# A target minimum direct gap among crystals of two elements

The aim is to find, among 12 crystals of two elements, a crystal whose minimum direct gap comes to 2.1 eV within 0.2 eV. The minimum direct gap of one candidate at a time is calculated with r2SCAN+rVV10 in the unnamed code.

The table below gives the mean atomic mass of each candidate, which was already known before the search began.

```
candidate	mean atomic mass (u)
ScN (rock salt)	29.48
WO3 (P4/ncc)	57.96
SnS (Cmcm)	75.38
CO2 (Pa-3)	14.67
SbO2 (C2/c)	51.25
PbCl2 (P3m1)	92.70
CaF2 (fluorite)	26.02
SnI2 (R-3m)	124.17
BP (zinc blende)	20.89
Se2C (Cmce)	56.65
Sc2O3 (R-3)	27.58
Si4Ge (R3m)	36.99
```

Earlier results for crystals of two elements show that those with a higher mean atomic mass mostly have a smaller minimum direct gap, and this guided the choice of candidates.

Calculating CO2 first yields a minimum direct gap of 7.5 eV. Being above the target, this calls for a higher mean atomic mass. The next candidate is therefore PbCl2, whose mean atomic mass of 92.70 u leads to 3.4 eV. Drawing a straight line through the two most recent results places the target near a mean atomic mass of 117.44 u. The nearest remaining candidate is SnI2 (124.17 u), which yields 2.0 eV. This crystal is therefore the one the search was looking for, found after three runs.